At what biaxial strain in the (110) plane does the strain normal to the plane of AgF (rock salt) come to 2.25 %, within 0.20 %? The runs below, done with LDA in CP2K, answer this. I should say that runs are possible at -1, -0.5, +0.5 and +1 % and at nothing in between.

Starting at +1 %, the result was −2.19 %. Up to now the value is too low. It is known that a crystal that is stretched in a plane usually gets thinner across it. Following that, the search moves on to −0.5 %, where the result is 1.08 %. A linear estimate from the last two runs gives about −1.04 %. The next run was therefore at −1 %, the nearest available setting, with a result of 2.15 %. This result is close enough to 2.25 %, so no further runs are needed. The search took three runs in total.

The runs described so far are listed below in the order they were made.

| strain (%) | normal strain (%) |
|---|---|
| 1 | −2.19 |
| −0.5 | 1.08 |
| −1 | 2.15 |